This search runs through 11 crystals that contain cadmium to find a volume per atom of 14.75 Å³, allowing 0.70 Å³. Calculations with SevenNet-l3i5 in SevenNet are done for one crystal at a time.

The mean atomic mass of each candidate is already known and is listed below.

| candidate | structure | mean atomic mass (u) |
|---|---|---|
| ZnCdO2 | R3m | 52.45 |
| Mg8ZnCdO10 | R-3m | 26.61 |
| Ti2MnCdO6 | R-3 | 35.91 |
| Ga2CdSiO6 | P-6m2 | 37.59 |
| Cd6Te5Se | P31m | 115.95 |
| MgCd2S3 | Imm2 | 57.55 |
| MgZn4CdO6 | Cm | 41.19 |
| Mn2AlInCd2Cu2 | P4mm | 75.45 |
| Na2SrCdSb2 | Pmc2_1 | 81.59 |
| CdCu2SiSe2S2 | Fmm2 | 61.21 |
| Mg3Cd3SeS5 | P3m1 | 54.12 |

The choice is guided by earlier results for crystals that contain cadmium. In these, a higher mean atomic mass mostly accompanies a larger volume per atom. The first candidate is CdCu2SiSe2S2. Its volume per atom comes out as 21.28 Å³. To bring the value down, a candidate with a lower mean atomic mass is taken: MgZn4CdO6, at 41.19 u. The result is 13.07 Å³. A straight line through the last two results puts the target at a mean atomic mass of about 45.29 u. Of the remaining candidates, ZnCdO2 is nearest, with 52.45 u. It gives 14.64 Å³. The target was 14.75 Å³. This crystal meets it within the tolerance, so the search stops here.